Task: find the biaxial strain in the (111) plane at which the in-plane stress of CaTi4Cu3O12 (Im-3) reaches 5.26 GPa, within 0.60 GPa. Calculations use PBEsol in VASP 6.6.1. Runs are possible at -1.5, -0.75, +0.75 and +1.5 % only.

The first run is at +0.75 %. It gives 2.74 GPa. The value so far is too low. Since more stretching needs more tensile stress, the next setting is +1.5 %. It gives 5.37 GPa. That meets the target of 5.26 GPa within the tolerance. No further runs are needed.